# Protocol: finding a chosen electronic permittivity within a set of crystals that contain zirconium

This experiment searches 12 crystals that contain zirconium for an electronic permittivity of 7.11, allowing 0.10 either way. Each candidate is calculated separately with PBEsol, using VASP.

Earlier calculations give the minimum direct gap for every candidate, as the following table shows.

| candidate | structure | minimum direct gap (eV) |
|---|---|---|
| ZrO2 | P4_2/mnm | 3.59 |
| ThZrTiO6 | Cm | 3.37 |
| KLaZr2O6 | P4/mmm | 3.18 |
| Sr2ZrHfO6 | P4/m | 3.56 |
| ZrTi2O6 | C2 | 3.85 |
| BaZr2SnO6 | Pmm2 | 2.96 |
| ZrZnO3 | R3c | 3.67 |
| BaCaZrHfO6 | F-43m | 3.39 |
| ZrTi3O8 | I-42m | 2.54 |
| Li2MgZrO4 | I-4m2 | 3.26 |
| NaLiZrMoO6 | R3 | 2.44 |
| Zr3Si3N8 | R-3m | 1.47 |

Among crystals that contain zirconium, a larger minimum direct gap has mostly gone together with a lower electronic permittivity in earlier results. The search uses this as a guide.

ZrZnO3 is calculated first, and its electronic permittivity is 5.04. Because the last result falls short of the target, ZrTi3O8 is taken next for its smaller minimum direct gap of 2.54 eV. Its result is 7.18. That is within the tolerance, so this is the crystal the search was meant to find.